A density of states near the Fermi level of 0.32 states/eV per atom is wanted, within 0.05 states/eV per atom. The candidates are 14 crystals that contain cobalt. Each is calculated in turn, with LDA (VWN) in FLEUR. For the structures, an earlier relaxation with PBE was used.

The candidates are listed below, with their known mean atomic mass.

```
candidate   structure  mean atomic mass (u)
AlCo        CsCl type                    43
CoSi2        fluorite                    38
TiNbCoRu         P4mm                    75
TiAlCoMo        F-43m                    57
CoNiCu2          Cmmm                    61
MnGaCo2       Heusler                    61
MgFeCo2       Heusler                    50
Co2Cu4PdPt       P4mm                    84
Al2CoCu          Cmme                    44
Fe3Co2Pt       P4/mmm                    80
TiMnCo2       Heusler                    55
CoNi2Cu3         Pmmm                    61
Co2Ru3          P-3m1                    84
CoPdPtRu         Pmmm                   115
```

Earlier results are available for crystals that contain cobalt. They show that those with a higher mean atomic mass mostly have a higher density of states near the Fermi level, and the candidates are chosen accordingly.

The first candidate is Co2Cu4PdPt. Its density of states near the Fermi level comes out as 0.78 states/eV per atom. This is too high. So a crystal with a lower mean atomic mass is taken next: MnGaCo2, with 61 u. It gives 0.60 states/eV per atom. The value is too high. The next candidate, MgFeCo2, has a lower mean atomic mass (50 u). For it, 0.76 states/eV per atom is obtained. The rule of thumb fails for MgFeCo2. Its result lies further from the target. The mean atomic mass alone is not enough. The search proceeds. Since the result exceeds the target, the search turns to CoSi2, whose mean atomic mass is lower, at 38 u. Its result is 0.35 states/eV per atom. This crystal meets the requirement. The search is finished after four runs.